### Looking among films that contain aluminium for a set band gap

The search covers 13 films that contain aluminium, looking for a band gap of 1.0 eV give or take 0.1 eV. Each candidate is calculated in turn, with PBEsol in VASP. Values of mean nearest-neighbour distance for the candidates come from earlier calculations and are given below.

```
candidate         crystal structure                    film  mean nearest-neighbour distance (Å)
AlIn2As3(001)                     –  8 Å, In at the surface                               2.6279
Sc3AlN4(010)                   C2/m                   7.7 Å                               2.0366
AlGaAsP(11-20)                    –  8 Å, As at the surface                               2.3541
Al3Ru2(001)                  I4/mmm                   7.1 Å                               2.5102
Al2GaP3(100)                   Imm2                   3.9 Å                               2.2885
Al9Pt2(001)                  P2_1/c                   4.4 Å                               2.4639
AlGa4Sb5(11-20)                 R3m                   6.5 Å                               2.6496
AlNi(110)                 CsCl type                  12.1 Å                               2.4478
Al3Ga2As3P2(100)               Imm2                   4.0 Å                               2.3488
ScAlTeC(11-20)                  R3m                  11.4 Å                               2.1254
AlBiO3(11-20)                   R3c                  10.7 Å                               1.9442
AlInAsP(11-20)                  R3m                   8.2 Å                               2.4146
Al2InSb3(010)                  Imm2                   6.7 Å                               2.6966
```

Among films that contain aluminium, a larger mean nearest-neighbour distance has mostly gone with a smaller band gap in earlier results. The search uses this as a guide, within films that contain aluminium.

1. AlIn2As3(001) is calculated first and gives 0.0 eV.
2. Too low. The next candidate should have a smaller mean nearest-neighbour distance, so AlGaAsP(11-20) (2.3541 Å) is tried. It gives 1.0 eV.

This is the crystal that was looked for, so the search ends here.